# The mean nearest-neighbour distance of HfPtS4 (P2/m) as a function of biaxial strain in the (100) plane, and where it meets the target

For HfPtS4 (P2/m), we look for the biaxial strain in the (100) plane that brings the mean nearest-neighbour distance to 2.4435 Å, allowing a tolerance of 0.0007 Å. Each run is a calculation with PBE+D3(BJ) in VASP 6.6.1. It is worth stating the constraint explicitly: the only settings available for runs are 0, +0.8, +1.6 and +2.4 %.

At +0.8 %, the starting point, the result is 2.4447 Å.

The value so far is too high. Since stretching a crystal usually moves its atoms apart, the next setting should lie on the side this indicates, and so we take 0 %, which gives 2.4414 Å. Between the neighbouring settings 0 % and +0.8 % the result passes the target of 2.4435 Å, yet neither run falls within the tolerance. The best we have is +0.8 %, which gives 2.4447 Å. If we interpolate linearly, the target corresponds to about +0.51 %.